To find the share of Zr replaced by W giving ZrO2 (P2_1/c) a mean nearest-neighbour distance of 2.055 Å (tolerance 0.001 Å), a series of r2SCAN calculations was carried out in VASP. Calculations are available only at 0, 25, 50, 75 and 100 %.

Starting at 75 %, the result is 2.033 Å.
This is too low, and a single run does not show which way to move, so a second run is made at 100 %. It gives 2.032 Å.
The last step went the wrong way, so the next run is at 50 %, on the other side. It gives 2.051 Å.
The last step went the right way but not far enough, so the next run is at 0 %. It gives 2.089 Å.
Since the target falls between the values at 0 % and 50 %, 25 % is tried next. It gives 2.058 Å.
The search stops here with no setting inside the tolerance. Between the neighbouring settings 25 % and 50 % the result passes 2.055 Å, and a straight line through the two results reaches it at roughly 36 %. The closest actual result is that of 25 %, 2.058 Å.